For NaVO2 (R-3m), find the biaxial strain in the (001) plane that gives a maximum zone-centre phonon frequency without LO shift of 508.59 cm⁻¹, within 3.00 cm⁻¹. Method SevenNet-l3i5+D3(BJ), program SevenNet 0.13.0. The settings are limited to -1.5, 0, +1.5 and +3 %.

First run at 0 %: 526.51 cm⁻¹.

The value is above target. One run does not show which way to go, so +1.5 % is tried next, giving 507.21 cm⁻¹.

This is within tolerance, and the search ends after two runs.

An interpolation between runs puts exactly 508.59 cm⁻¹ at about +1.39 %.